## Matching a wanted density within crystals that contain ruthenium

Out of 10 crystals that contain ruthenium, we want the one with a density of 9.25 g/cm³, within 0.10 g/cm³. Candidates are calculated in turn with PBEsol, using VASP. This table gives the known mean atomic mass for every candidate.

```
candidate,structure,mean atomic mass (u)
TaAl2Ru,I4/mmm,84.0
NbRu,WC type,97.0
YAl3Ru2,P6/mmm,62.0
ScTiRu2,P4/mmm,73.7
Fe3RuSn4,R3,92.9
PdRuSi,P-62m,78.5
NiCuRu4,P-3m1,87.8
TiTaCoRu,Pmmm,97.2
AlGaRu2,P4/mmm,74.7
Cu2Ru,CdI2 type,76.1
```

In earlier results for crystals that contain ruthenium, the density was mostly higher where the mean atomic mass was higher. This tells us which candidate to try next.

The first candidate is Fe3RuSn4, and its density comes out as 9.64 g/cm³. Too high, which points to a lower mean atomic mass. TaAl2Ru, at 84.0 u, gives 9.26 g/cm³. So this crystal is the one we were looking for.